## Search for a target density of states near the Fermi level among crystals of two elements

To find which of 11 crystals of two elements had a density of states near the Fermi level of 0.253 states/eV per atom (tolerance 0.010 states/eV per atom), I calculated the density of states near the Fermi level candidate by candidate using CP2K 2026.2 with PBE+D4.

Earlier calculations had given the volume per atom for every candidate, listed below.

```
candidate             volume per atom (Å³)
ZnAu (R-3m)                          15.83
SiC (rock salt)                       8.07
GaSe (NiAs type)                     20.59
BiS3 (R3m)                           24.14
ZnAg (R-3m)                          15.72
ZnHg3 (Fm-3m)                        22.79
AgAu2 (P6_3/mmc)                     17.42
LiAu (CsCl type)                     14.42
CsK3 (Fm-3m)                         83.77
Ga2Au (antifluorite)                 18.92
CdTe (rock salt)                     27.80
```

For crystals of two elements, a larger volume per atom had mostly gone with a higher density of states near the Fermi level in earlier results. I chose candidates with that in mind.

The first candidate was ZnAg, and its density of states near the Fermi level came out as 0.268 states/eV per atom.

Since the value was too high, I went for LiAu, with a smaller volume per atom of 14.42 Å³. It came out at 0.245 states/eV per atom.

The result was within the tolerance, so the search among the crystals ended here after two runs.